Using PBE+D3(BJ) in the unnamed plane-wave code, we determined the share of Te replaced by Se required for the maximum zone-centre vibration frequency of Te (P3_121) to equal 176.6 cm⁻¹ within 4.0 cm⁻¹. Runs are available at 0, 16.7, 50, 83.3 and 100 % and at no other settings.

We began at 16.7 %, which yielded 148.3 cm⁻¹. The result lies below the target. To establish the trend, a second point was calculated at 83.3 %, giving 206.8 cm⁻¹. The last two results, joined by a straight line, point to about 49 %. A calculation at the nearest available setting, 50 %, gave 177.7 cm⁻¹. The result is within the tolerance, and no further runs were needed. In total the search took three runs.